Longitudinal speed of sound among crystals that contain antimony

Calculations with PBEsol in VASP are made, one candidate after another, to find which of 10 crystals that contain antimony reaches a longitudinal speed of sound of 4.18 km/s within 0.07 km/s. Earlier calculations provide the volume per atom for every candidate. These values are given in the following table.

```
candidate,structure,volume per atom (Å³)
YSb,zinc blende,40.4
GaInSb2,R3m,31.6
Al4GaSb2As3,I-4m2,25.2
MgAlSbTe,R3m,31.3
Al3GaSb3As,Amm2,27.6
In3SbP2,P3m1,28.3
Sc4SbAs3,Pm-3m,21.1
Ga5SbAs2P2,I-4m2,22.7
Al3Ga3SbAs3P2,Cm,22.8
K2Mg2SbAs,Imma,29.0
```

The choice follows a trend seen in earlier results for crystals that contain antimony, in which a larger volume per atom mostly goes with a lower longitudinal speed of sound.

Al3Ga3SbAs3P2 is calculated first and gives 5.48 km/s.

Being too high, this result points to a crystal with a larger volume per atom. The choice falls on GaInSb2 (31.6 Å³), which yields 3.71 km/s.

A straight line through the preceding two results points to a volume per atom of about 29.3 Å³. The candidate nearest this value is K2Mg2SbAs (29.0 Å³), for which 3.91 km/s is obtained.

A straight line through the last two results places the target at a volume per atom of about 25.5 Å³. Of the remaining candidates, Al4GaSb2As3 comes nearest (25.2 Å³), and it gives 5.09 km/s.

Drawing a straight line through the last two points, one expects the target at a volume per atom of roughly 28.1 Å³. In3SbP2, with 28.3 Å³, lies nearest to this and yields 4.16 km/s.

Since this result is within the tolerance, the crystal in question is the one looked for.